Among 9 crystals of space group Pnma, I searched for the one whose effective hole mass is 0.920 mₑ, with a tolerance of 0.100 mₑ. I calculated the effective hole mass for each candidate in turn using LDA in VASP. Before these calculations, I had relaxed the crystal structures with r2SCAN+D3(BJ). The table below lists the band gap of each candidate, taken from earlier calculations.

| candidate | band gap (eV) |
|---|---|
| BiSI | 1.641 |
| BiIO | 1.864 |
| Se2C | 1.932 |
| CO2 | 6.392 |
| BiSeI | 1.387 |
| BiSCl | 1.694 |
| H9C14I | 2.485 |
| Te2C | 0.679 |
| CS2 | 2.717 |

I chose the next candidate based on earlier results for crystals of space group Pnma, where a larger band gap usually comes with a larger effective hole mass.

I began the search with CO2 and obtained 3.622 mₑ.

Since the result was above the target, I moved to a smaller band gap and tried H9C14I (2.485 eV), which gave 3.448 mₑ.

To bring the result down, I went to Te2C, which has a smaller band gap (0.679 eV). Its result was 0.596 mₑ.

I drew a straight line through my last two results, which reaches the target at a band gap of roughly 0.884 eV. I therefore chose BiSeI, whose band gap is 1.387 eV, and got 0.912 mₑ.

This crystal is the one I was looking for, so the search ended there.